The task is to find the biaxial strain in the (001) plane that brings the volume per atom of InAs (zinc blende) to 27.603 Å³, within 0.040 Å³. Each run is a revPBE+D3(BJ) calculation in CP2K. Runs are available only at -3, -2, -1 and 0 %.

The search starts at 0 %, which gives 28.370 Å³. So far the value is too high. We know that stretching a crystal usually gives it more volume. The search therefore moves to -1 %. The result is 28.131 Å³.

Fitting a straight line to the last two runs gives about -3.2 %. So the next run is at -3 %. It gives 27.603 Å³. This meets the target. At -3 %, the value is 27.603 Å³. The search took three runs.